### Worked example: tuning the strain normal to the plane of B6P (R-3m) through the biaxial strain in the (10-10) plane

The task in this exercise is to find the biaxial strain in the (10-10) plane that brings the strain normal to the plane of B6P (R-3m) to −0.38 %, to within 0.07 %, using PBEsol as implemented in Quantum ESPRESSO 7.5. Calculations are available only at the following settings: -2, -1, +1 and +2 %.

The first run, at +2 %, gives −0.69 %.

So far the result is too low. We know that a crystal that is stretched in a plane usually gets thinner across it. Following that, the next run uses −1 % and yields 0.37 %.

Drawing a straight line through the last two points gives an estimate of about +1.1 %. We run the nearest setting, +1 %, and get −0.35 %.

That value lies close enough to the target of −0.38 %, and the search stops after three runs.